The search covers 14 films that contain indium for an ionisation energy of 5.43 eV ± 0.08 eV. Each candidate is calculated separately with WC in SIESTA. Crystal structures were relaxed beforehand with r2SCAN.

The table lists the band gap of every candidate, taken from earlier calculations.

| candidate | crystal structure | film | band gap (eV) |
|---|---|---|---|
| In5As4P(11-20) | R3m | 4.3 Å | 1.713 |
| In3SbAsP(010) | Cm | 8.9 Å | 1.068 |
| GaIn4As5(100) | I-4 | 19.0 Å | 0.709 |
| Sc4InN5(110) | I4/mmm | 4.5 Å | 1.111 |
| Al3GaIn2As3P3(010) | Cm | 18.2 Å | 1.090 |
| Ga2In3As5(11-20) | R3m | 6.3 Å | 0.468 |
| AlInO3(11-20) | R3c | 7.7 Å | 1.789 |
| In5Sb2AsP2(11-20) | R3m | 4.4 Å | 1.562 |
| GaInO3(11-20) | R3c | 10.5 Å | 1.364 |
| In3As2P(100) | Imm2 | 4.3 Å | 1.740 |
| AlGaInAs3(010) | Imm2 | 6.2 Å | 0.299 |
| ZnIn4P4S(11-20) | R3m | 4.1 Å | 1.825 |
| AlIn2SbAs2(100) | Imm2 | 4.3 Å | 1.433 |
| In2AsP(11-20) | R3m | 4.2 Å | 1.769 |

The choice is guided by earlier results for films that contain indium: where the band gap is larger, the ionisation energy is mostly higher as well.

AlIn2SbAs2(100) is calculated first and gives 5.07 eV. To raise the value, In5As4P(11-20) (band gap 1.713 eV, so larger) is tried: 5.17 eV. The value is too low. ZnIn4P4S(11-20), whose band gap is larger at 1.825 eV, gives 5.42 eV. The target is met within the tolerance, and this crystal ends the search.